The question for PbTiO3 (I4/m) is which strain along [110] under uniaxial stress gives a density of 6.727 g/cm³ within 0.006 g/cm³. Runs with optB88-vdW in CP2K 2026.2 settle it. We can run the calculation at -1, 0, +1 and +2 %, but not at any other setting.

At 0 %, the first result is 6.681 g/cm³. The value so far is too low. Since stretching a crystal usually lowers its density, the next run moves to −1 %. It gives 6.725 g/cm³. That meets the target of 6.727 g/cm³ within the tolerance. The search ends after two runs.